The volume per atom of BeCl2 (Ibam) was calculated with VASP 6.6.1 at the r2SCAN+D3(BJ) level for several values of the strain along [001] under uniaxial stress, until a value of 22.250 Å³ was reached within 0.030 Å³. No runs are possible at settings other than 0, +1.5, +3 and +4.5 %.

The search was started at 0 %, where 21.584 Å³ was found. The value obtained so far was too low. Since stretching a crystal usually gives it more volume, the search moved to +1.5 %, which gave 21.802 Å³.

A linear estimate based on the last two results places the target near +4.6 %. The closest available setting is +4.5 %, at which 22.257 Å³ was obtained. Agreement within the tolerance was thereby reached after three runs, and the search was ended.